Question: which thickness of a film with (10-10) faces gives MgTe (wurtzite) a minimum direct gap of 2.43 eV, within 0.01 eV? It is answered by runs with PBE in Quantum ESPRESSO 7.5. The setting must be one of 4, 8, 12 and 16 Å, as no other runs are possible.

To begin, 16 Å is tried, giving 2.40 eV. Result of the first run: too low, at an extreme setting. That leaves the settings on one side only. Next: 8 Å, which gives 2.49 eV.

With the target between the results at 8 Å and 16 Å, a setting in between, 12 Å, gives 2.43 eV. Here the result meets the target of 2.43 eV within the tolerance, and the search is finished.